### A target electronic permittivity among crystals of two elements

This part records a search among 13 crystals of two elements for an electronic permittivity of 6.829, within 0.300. Each candidate was calculated on its own with PBE+D3 in Quantum ESPRESSO. I took the crystal structures as relaxed with PBEsol and did not relax them again.

Here are the candidates with their band gap, as found in earlier calculations:

```
candidate,structure,band gap (eV)
RbCl,rock salt,5.057
GaN,wurtzite,1.964
Mg3P2,P-3m1,1.201
MgO,wurtzite,3.518
BAs,wurtzite,1.141
SiC,zinc blende,1.370
LuF3,P-3m1,7.764
BP,wurtzite,1.000
Si3N4,Fd-3m,3.409
Si3N4,P6_3/m,4.320
KCl,rock salt,5.266
SiO2,rutile,5.415
AgCl,rock salt,0.902
```

Earlier results show that, among crystals of two elements, a larger band gap mostly goes with a lower electronic permittivity. This guided which candidate I tried next.

The search began with GaN, which gave an electronic permittivity of 5.762.

To bring the value up, I turned to a crystal with a smaller band gap. That was BAs, at 1.141 eV, which gave 9.544.

A straight line through the last two results puts the target at a band gap of about 1.732 eV. Of the candidates left, SiC comes nearest with 1.370 eV, and it gave 6.944.

Since this result is within the tolerance, I stopped here. This is the crystal the search was for.